Which crystal, of 8 crystals that contain beryllium, reaches a maximum zone-centre phonon frequency without LO shift of 581.5 cm⁻¹, within 10.0 cm⁻¹? Candidates are calculated singly with LDA in VASP. Known values of the volume per atom, from earlier calculations:

```
candidate           volume per atom (Å³)
Be5Pt (F-43m)                       8.54
BeCdTeSe (Pmm2)                    24.15
BeGeN2 (I-42d)                      9.13
BeSe (zinc blende)                 16.51
MgBe2P2 (P-3m1)                    13.77
LaBe (CsCl type)                   21.69
LiBeAs (P4/nmm)                    13.71
BeCdSeS (P3m1)                     20.12
```

Earlier results for crystals that contain beryllium suggest that a larger volume per atom usually comes with a lower maximum zone-centre phonon frequency without LO shift. The search uses this. Starting with MgBe2P2 gives 531.3 cm⁻¹. Since the value is too low, BeGeN2 is tried next for its smaller volume per atom of 9.13 Å³. It gives 781.4 cm⁻¹. Linear estimate: a volume per atom of about 12.84 Å³. Nearest remaining candidate: LiBeAs, at 13.71 Å³. Result: 571.6 cm⁻¹. This crystal meets the target of 581.5 cm⁻¹, and the search ends after three runs.